The strain along [110] under uniaxial stress is to be found at which CuBSe2 (I-42d) has a minimum direct gap of 2.419 eV, within 0.010 eV. Calculations are done with HSE06 in VASP 6.6.1. Prior to these calculations, all structures had been relaxed with r2SCAN. Only the settings -3, -1.5, 0, +1.5 and +3 % can be used for runs.

First, +3 % is tried, giving 2.284 eV. An extreme setting was used first and produced a result below the target. Only one side of the range is left to search. 0 % gave 2.424 eV.

This is close enough to the target. The search was completed in two runs. By interpolation, the exact target of 2.419 eV corresponds to about +0.11 %.